# Biaxial strain in the (100) plane as a control on the volume per atom of SiGeSn (Cm)

Calculations with GFN1-xTB in tblite are used to determine the biaxial strain in the (100) plane at which SiGeSn (Cm) has a volume per atom of 26.018 Å³, to within 0.040 Å³. Calculations are available only at the following settings: -0.8, 0, +0.8 and +1.6 %.

We begin at 0 %, where the calculation yields 25.767 Å³. The current value is too low, and the physics offers a clear guide here: stretching a crystal usually gives it more volume. Following this, the search turns to +1.6 %, where the value is 26.269 Å³. A linear estimate from the last two results places the target near +0.80 %. We therefore run at +0.8 %, the closest available setting, and obtain 26.016 Å³. The value falls within the tolerance, and the search stops here, having used three runs.